**Finding the biaxial strain in the (001) plane at which Ta3Mo (P4/mmm) has the desired minimum optical phonon frequency**

Calculations with PET-OMAD-S, run in UPET 0.3.1, are used to find the biaxial strain in the (001) plane that gives Ta3Mo (P4/mmm) a minimum optical phonon frequency of 117.27 cm⁻¹ within 0.50 cm⁻¹. Calculations are possible at -2.25, -1.5, -0.75 and 0 % and at no other settings.

The first run, at 0 %, gives 108.02 cm⁻¹. The first value, obtained at the extreme setting, falls short of the target. Only one side is left open, and the next run, with -0.75 %, gives 110.00 cm⁻¹. The change was in the right direction but too small. A run further on, at -1.5 %, gives 113.25 cm⁻¹. A linear estimate through the two latest runs gives about -2.43 %. The run at the nearest setting, -2.25 %, yields 117.60 cm⁻¹. Since this is within the tolerance, the search is closed, having taken four runs in total.